Selecting from crystals that contain germanium by mean nearest-neighbour distance

Sought is the one among 12 crystals that contain germanium whose mean nearest-neighbour distance equals 1.8763 Å within 0.0300 Å. Each candidate is calculated in turn with PBE using ABINIT.

Below, each candidate appears with its known mean atomic mass.

```
candidate    structure  mean atomic mass (u)
SiGeO4          P2_1/c                    27
HfGeO4            Cmmm                    53
SiGe             I-4m2                    50
Ti2Pt2SiGe       P-4m2                    98
GeO2          I4_1/amd                    35
SiGe          wurtzite                    50
TiGeO3            P4mm                    34
GeSnO4         P-42_1m                    43
Si5Ge             P3m1                    36
SiGe3O8           Pmmm                    31
TiSi2GeN4O2         P1                    26
ZrTi2GeO8        I-4m2                    32
```

In earlier results for crystals that contain germanium, those with a higher mean atomic mass were mostly the ones with a larger mean nearest-neighbour distance. This is used to pick the next candidate.

The search begins with Ti2Pt2SiGe, which gives 2.5654 Å. With the value above the target, HfGeO4 is tried next for its lower mean atomic mass of 53 u. The result is 1.9575 Å. For SiGe (I-4m2), chosen for its lower mean atomic mass of 50 u after a result that was too high, the calculation gives 2.6016 Å. Against the rule of thumb, SiGe (I-4m2) moved the result away from the target. Clearly the mean atomic mass is not the only factor, and the search goes on. With the value above the target, SiGeO4 is tried next for its lower mean atomic mass of 27 u. The result is 1.7941 Å. A straight line through the last two results puts the target at a mean atomic mass of about 29 u. Of the candidates left, SiGe3O8 comes nearest (31 u), and it gives 1.8577 Å. That is close enough to 1.8763 Å, so the search stops after five runs.